Target: band gap of 1.126 eV ± 0.200 eV among 14 crystals of space group Amm2. Candidates are calculated one by one with HSE06 in the unnamed code. Before the calculations, each structure was relaxed using rVV10. Each candidate's mean atomic mass is known in advance, as follows:

| candidate | mean atomic mass (u) |
|---|---|
| AlBN2 | 16.5 |
| AlB2N3 | 15.1 |
| ScGaBN3 | 27.9 |
| WMoO6 | 47.0 |
| ScNbSn2F6 | 48.9 |
| B3SbN4 | 26.3 |
| AlB3N4 | 14.4 |
| InB3N4 | 25.4 |
| InB3P4 | 33.9 |
| AlGaBN3 | 24.9 |
| ScB2N3 | 18.1 |
| ScB3N4 | 16.7 |
| B3SbP4 | 34.8 |
| ScNbPb2F6 | 66.6 |

Among crystals of space group Amm2, a higher mean atomic mass has mostly gone with a smaller band gap in earlier results. The search uses this to pick candidates.

Starting with AlB3N4: 3.968 eV.

Above target. Next is WMoO6, with a higher mean atomic mass of 47.0 u: 1.136 eV.

This crystal is the one that was looked for, and the search ends.